For Mn3CdGe2 (P6/mmm), we search for the share of Mn replaced by Re that gives a lattice parameter c of 4.03 Å within 0.01 Å. The calculations use MACE-MPA-0 in MACE. Calculations are possible at 33.3, 50, 83.3 and 100 % and at no intermediate or further settings.

The search begins at 33.3 %, where the result is 3.99 Å. A first result below the target at the outermost setting leaves only one direction open. The search therefore turns to 50 % and finds 4.03 Å. With this value inside the tolerance, no further run is needed.